Finding the biaxial strain in the (001) plane that gives SnO2 (rutile) a chosen minimum optical phonon frequency

The biaxial strain in the (001) plane is varied until the minimum optical phonon frequency of SnO2 (rutile), calculated with MACE-MPA-0+D3(BJ) in MACE, lies within 2 cm⁻¹ of 56 cm⁻¹. Calculations are available only at -3, -2, -1 and 0 %.

The search starts at 0 %, which gives 99 cm⁻¹. At the first setting, which lies at one end of those available, the value is too high. It follows that the next candidate is -2 %. This run gives 74 cm⁻¹. A straight line through the last two runs reaches the target at about -3.4 %. The nearest available setting, -3 %, gives 56 cm⁻¹. This is within the tolerance, so the search ends after three runs.